## Choice of share of Sn replaced by Ge for a target lattice parameter a of SnO2 (I4_1/amd)

Target: a lattice parameter a of 4.0368 Å for SnO2 (I4_1/amd), within 0.0100 Å. The share of Sn replaced by Ge is varied, and each run is calculated with revTPSS in VASP. Results can be obtained for 0, 25, 50, 75 and 100 %, but not for intermediate or other settings.

The run at 75 % comes first and gives 3.8379 Å. This lies below the target. To find the direction, a second run is made at 100 %, which gives 3.7664 Å. A straight line through the last two runs reaches the target at about 5 %. The nearest available setting, 0 %, gives 4.0348 Å. This lies within the tolerance, and the search is complete.

All runs described above, in the order performed:

\begin{tabular}{lr}
\hline
share replaced (\%) & a (Å) \\
\hline
75 & 3.8379 \\
100 & 3.7664 \\
0 & 4.0348 \\
\hline
\end{tabular}